Out of 12 films with (11-20) faces, we look for one with a surface energy of 0.410 J/m², within 0.090 J/m², and compute the surface energy one candidate at a time with SevenNet-l3i5 in SevenNet 0.13.0. The table below collects the mean nearest-neighbour distance of each candidate, as earlier calculations give it.

```
candidate          crystal structure    film  mean nearest-neighbour distance (Å)
Al3AsP2(11-20)                  P3m1   7.8 Å                                 2.37
Al3NiCu(11-20)                 P-3m1   8.1 Å                                 2.42
BaHgO2(11-20)                   R-3m   4.2 Å                                 2.12
Nb3VN4(11-20)                  P-6m2   5.8 Å                                 2.05
CdSe(11-20)                 wurtzite   8.6 Å                                 2.63
WSiC2(11-20)                  P6_3mc   7.7 Å                                 1.90
ScGaO3(11-20)                    R-3  10.4 Å                                 1.97
GaAlSb2(11-20)                   R3m   4.4 Å                                 2.64
Al2Ga3P5(11-20)                  R3m   3.9 Å                                 2.32
MnCo(11-20)                  WC type   4.9 Å                                 2.42
GaIn2SbAs2(11-20)               P3m1   8.8 Å                                 2.60
BaSrNF(11-20)                    R3m   7.7 Å                                 2.45
```

Here the mean nearest-neighbour distance helps us. For films with (11-20) faces, earlier results show that a larger mean nearest-neighbour distance mostly means a lower surface energy, so we pick candidates accordingly.

The first candidate is Al3NiCu(11-20), which gives 1.304 J/m². That lands too high. We choose GaAlSb2(11-20), which has a larger mean nearest-neighbour distance of 2.64 Å, and get 0.400 J/m². That matches what we want, so this crystal is our answer.